Wanted is the share of Se replaced by S at which the lattice parameter c of HfPt2TeSe5 (Cm) comes to 5.9533 Å, give or take 0.0100 Å. The answer comes from calculations with r2SCAN+D3(BJ) in VASP. Runs are possible only at 0, 40, 60, 80 and 100 %.

The search starts at 0 %. The result is 6.0292 Å.
At the extreme setting of the first run, the value is too high. This leaves settings on one side only. The search moves to 40 %. It gives 5.9920 Å.
Joined by a straight line, the last two runs reach the target at about 82 %. So the next run is at 80 %, the nearest setting available. It gives 5.9143 Å.
The linear estimate from the last two runs is about 60 %. The next run uses the nearest available setting, 60 %, and gives 5.9879 Å.
The results for 60 % and 80 % lie on either side of 5.9533 Å. These are neighbouring settings. Neither falls within the tolerance. The closer result comes from 60 %: 5.9879 Å. A straight line between them would reach 5.9533 Å near 69 %.